The task is to find the pressure at which RbLiAu2 (P4/mmm) has a volume per atom of 22.235 Å³. A deviation of 0.300 Å³ is allowed. Each run is a calculation with PET-MAD-S 1.6, done in UPET. Only the following settings can be computed: 0, 2, 4 and 8 GPa.

The first setting is 0 GPa. The value there is 23.116 Å³. We have a value that is too high. It is known that pressure lowers the volume per atom. This points to 4 GPa as the next setting. That run gives 20.624 Å³. A linear estimate from the last two runs gives about 1.4 GPa. The nearest available setting is 2 GPa. There we get 21.673 Å³. The settings 0 GPa and 2 GPa are neighbours. The target 22.235 Å³ lies between their results, but neither result is within the tolerance. The closest is 2 GPa, with 21.673 Å³. A straight line between the two results reaches the target at about 1.2 GPa.